Which of 14 crystals that contain chlorine has a band gap of 1.86 eV, to within 0.10 eV? We calculate the band gap for one candidate at a time, using optB88-vdW in CP2K.

The table below lists the formation energy of each candidate, taken from earlier calculations.

| candidate | structure | formation energy (eV/atom) |
|---|---|---|
| Ti2BrN2Cl | Pmm2 | −1.79 |
| AgAuTcCl6 | R3 | −0.66 |
| SrGeCl4 | P4/nmm | −1.85 |
| Ca2CdSnCl8 | P4mm | −1.81 |
| ZrCl4 | C2/c | −2.10 |
| RbAuCl4 | P2_1/c | −1.17 |
| Cs2LiBiCl6 | Fm-3m | −1.89 |
| Zr2BrN2Cl | Pmm2 | −2.05 |
| Hf2Ti2Br3N4Cl | Pm | −1.92 |
| AlInAsCl | R3m | −0.57 |
| Hf2BrN2Cl | Pmm2 | −2.15 |
| Cs2PdBr3Cl | Amm2 | −1.53 |
| ScInAsCl | R3m | −1.04 |
| AuCl | I4/mmm | −0.05 |

In earlier results for crystals that contain chlorine, the formation energy and the band gap mostly move in opposite directions, with a higher formation energy going with a smaller band gap. This tells us which candidate to pick.

The search starts with AgAuTcCl6, for which we obtain 0.00 eV.

That is too low, so we pick a crystal with a lower formation energy: Ti2BrN2Cl, whose formation energy is −1.79 eV/atom. It gives 0.65 eV.

The result is below the target, so the next candidate should have a lower formation energy. We choose Hf2BrN2Cl, with −2.15 eV/atom, and get 2.30 eV.

If we draw a straight line through the last two results, the target falls at a formation energy of roughly −2.05 eV/atom. The closest remaining candidate is Zr2BrN2Cl (−2.05 eV/atom), which gives 1.83 eV.

This is close enough, so this crystal is our answer after four runs.